### Exercise: choosing among bismuth-doped crystals by maximum gap near the Fermi level

Problem: 11 bismuth-doped crystals are candidates for a maximum gap near the Fermi level of 0.51 eV, within 0.08 eV. We calculate them one by one with PBE in the unnamed code. Start from distance to the site's neighbours, known for each candidate from earlier calculations.

| candidate | crystal structure | defect | mean distance to neighbours (Å) |
|---|---|---|---|
| MnZn2Te3 | Imm2 | Bi-doped, cell of 36 atoms | 2.75 |
| Sb2Te3 | – | Bi-doped, sheet, cell of 35 atoms | 3.03 |
| SrTiO3 | R3m | Bi-doped, cell of 35 atoms | 2.18 |
| TiSeS | – | Bi-doped, sheet, cell of 36 atoms | 3.10 |
| Al2TeSe | – | Bi-doped, sheet, cell of 48 atoms | 2.75 |
| WMoSe2S2 | – | Bi-doped, sheet, cell of 36 atoms | 2.91 |
| HfO2 | P2_1/c | Bi-doped, cell of 24 atoms | 2.29 |
| TeSe5 | P1 | Bi-doped, cell of 30 atoms | 2.76 |
| CdSnF6 | R-3 | Bi-doped, +3% biaxial strain in the (0001) plane, cell of 32 atoms | 2.16 |
| HfSn3S8 | R-3m | Bi-doped, cell of 48 atoms | 2.61 |
| Si4GeC5 | R3m | Bi-doped, cell of 40 atoms | 2.18 |

Guide: in earlier results for bismuth-doped crystals, the maximum gap near the Fermi level is mostly smaller where the distance to the site's neighbours is larger.

The first candidate is Bi-doped CdSnF6, with a maximum gap near the Fermi level of 2.52 eV.

Too high, so the next pick has a larger distance to the site's neighbours: Bi-doped WMoSe2S2, 2.91 Å, giving 1.11 eV.

Since the value is too high, Bi-doped TiSeS follows, its distance to the site's neighbours being larger at 3.10 Å. It yields 0.58 eV.

Its value matches 0.51 eV within the tolerance, so this is the crystal looked for.